Strain along [0001] under uniaxial stress as a means of setting the volume per atom of ZrN (NiAs type)

The following runs, performed with PBEsol in VASP, seek the strain along [0001] under uniaxial stress that brings the volume per atom of ZrN (NiAs type) to 11.88 Å³, with a tolerance of 0.01 Å³. Calculations are available only at the following settings: -1, -0.5, 0, +0.5 and +1 %.

A first calculation at 0 % returns 11.80 Å³. So far the result is too low. It is known that stretching a crystal usually gives it more volume. The search therefore moves to +0.5 %, which yields 11.84 Å³. A linear estimate based on the last two results places the target near +1.00 %. The closest setting that can be used is +1 %, and it yields 11.87 Å³. This is close enough to the target of 11.88 Å³ to satisfy the tolerance. The search therefore ends, having required three runs.